Screening crystals that contain scandium by volume per atom

Among 15 crystals that contain scandium, I look for one with a volume per atom of 22.59 Å³, allowing 0.60 Å³ either way. Each candidate is calculated separately with PBE in VASP. For every candidate I already know the mean atomic mass, as the following table shows.

```
candidate                   mean atomic mass (u)
Sc2BP3 (R-3m)                               32.3
Sc3TeBr (Pm-3m)                             68.5
LuSc (zinc blende)                         110.0
ScGaO (P4/nmm)                              43.6
Y3Sc (Cu3Au type)                           77.9
ScSbSe3 (cubic perovskite)                  80.7
ScAl2As3 (P4/mmm)                           53.9
Sc3BP2 (P6/mmm)                             34.6
Sc2Mo (antifluorite)                        62.0
NaScSe2 (P4/nmm)                            56.5
LuSc (CsCl type)                           110.0
Sc2SiF2 (P-6m2)                             31.2
YSc2Pt2 (P-3m1)                            113.8
Sc4Be (Pm-3m)                               37.8
Sc2AlN2 (P-6m2)                             29.0
```

Among crystals that contain scandium, a higher mean atomic mass mostly goes with a larger volume per atom, as earlier results show. This tells me which candidate to try. I start with ScGaO, whose volume per atom comes out as 16.24 Å³. That is too low, so I turn to a crystal with a higher mean atomic mass: Sc3TeBr, whose mean atomic mass is 68.5 u. It gives 25.11 Å³. From the last two results, a straight line suggests a mean atomic mass near 61.4 u. I take Sc2Mo, the nearest of those left at 62.0 u, and obtain 22.82 Å³. This is the crystal I was looking for, so the search ends here.